### Finding a crystal with a given minimum direct gap among crystals that contain germanium

This section searches 13 crystals that contain germanium for one with a minimum direct gap of 2.620 eV, to within 0.100 eV. Candidates are calculated one at a time with PBE in the unnamed code. For each candidate, the volume per atom is already known from earlier calculations. These values are listed below.

```
candidate  structure  volume per atom (Å³)
GeSnTe2         C2/m                 30.17
Si2Ge           P3m1                 21.43
GeSnTeSe         R3m                 28.38
SiGeO4       P-42_1m                  8.87
Si4GeSnN8         Pm                 11.90
Si3GeO8         Cmmm                  8.45
TaInGe2O6     P4/mmm                 13.54
Hf2GeO6           C2                 21.24
BaLi2GeS4      I-42m                 22.90
ZrSi4GeN8         Pm                 12.03
SiGe3           R-3m                 22.89
ZrSiGe2O8       Pmmm                 10.31
GeC             R-3m                 12.62
```

The choice was guided by a trend seen in earlier results for crystals that contain germanium, namely that a larger volume per atom mostly comes with a smaller minimum direct gap.

For Si2Ge, the first candidate, the minimum direct gap is 1.119 eV.

With the result too low, GeC is chosen next for its smaller volume per atom of 12.62 Å³. It gives 1.576 eV.

As this is below the target, the next candidate is Si3GeO8, whose volume per atom of 8.45 Å³ is smaller. Its calculation yields 3.570 eV.

A straight line through the last two results puts the target at a volume per atom of about 10.44 Å³. Of the remaining candidates, ZrSiGe2O8 comes nearest, with 10.31 Å³, and it gives 1.190 eV.

The last two results define a straight line that reaches the target at a volume per atom of about 9.19 Å³. Of the candidates not yet calculated, SiGeO4 (8.87 Å³) is closest, and its result is 2.652 eV.

This crystal therefore meets the target of 2.620 eV, and no further candidates need to be examined.